Using PBE0 in VASP, I calculate the band gap of 13 crystals that contain sulfur one at a time until one reaches 4.72 eV within 0.10 eV. For the structures, I used the result of a relaxation with PBEsol done before these runs.

Below, each candidate is listed with its mean atomic mass, which I already have.

| candidate | mean atomic mass (u) |
|---|---|
| ZnGa2S4 (I-4) | 47.58 |
| Ag3AsS3 (R3c) | 70.67 |
| MgPb2SeS2 (P-3m1) | 96.97 |
| Zn7Se6S (Imm2) | 68.82 |
| Li3PS4 (Pmn2_1) | 22.50 |
| ScTi2TlS6 (Pmm2) | 53.74 |
| Zn3Cd2Se2S3 (R3m) | 67.51 |
| Cd4TeSe2S (P3m1) | 95.91 |
| SiGe2S6 (C2) | 40.63 |
| ZnGa2S4 (Ama2) | 47.58 |
| FeCu2SnS4 (Fmm2) | 53.74 |
| Ga2Ag2SeS3 (P1) | 66.29 |
| Na6LiAgS4 (C2/m) | 31.75 |

In earlier results for crystals that contain sulfur, the band gap mostly went down when the mean atomic mass went up. This guides the search.

1. The first candidate is FeCu2SnS4, with a band gap of 1.92 eV.
2. That is too low, so I take a crystal with a lower mean atomic mass next: Li3PS4, whose mean atomic mass is 22.50 u. It gives 4.66 eV.

This is the crystal I was looking for, so the search ends here.